# Determination of the biaxial strain in the (0001) plane at which Mn2NiPdSb2 (R3m) attains a target density

Calculations with MACE-MPA-0 in MACE were used to establish the biaxial strain in the (0001) plane at which Mn2NiPdSb2 (R3m) attained a density of 7.75 g/cm³, with a tolerance of 0.01 g/cm³. The grid of settings comprised -1, 0, +1 and +2 % only.

The initial setting was 0 %, giving 7.66 g/cm³. The result was too low. It is known that stretching a crystal usually lowers its density. The search therefore moved to -1 %, and this run gave 7.74 g/cm³. The value was within the tolerance, and the search was complete after two runs.